Finding the share of Lu replaced by Y at which LuNiSb (half-Heusler) reaches a given longitudinal speed of sound

Which share of Lu replaced by Y gives LuNiSb (half-Heusler) a longitudinal speed of sound of 4.42 km/s, to within 0.03 km/s? Calculations with PET-OMAD-S in UPET are used to find out. Consider only 0, 25, 50, 75 and 100 %, since runs at any other setting are not possible here.

Start with 100 %. The result is 4.90 km/s. At the outermost setting the value is too high. The remaining candidates all lie on one side, and the next is 75 %. This run gives 4.67 km/s.

A linear estimate based on the last two runs gives about 48 %. At 50 %, the nearest available setting, the result is 4.52 km/s. From the last two runs, a linear estimate gives 33 %. The run at the nearest setting, 25 %, yields 4.40 km/s. This meets the target: at 25 % the value is 4.40 km/s. The search took four runs.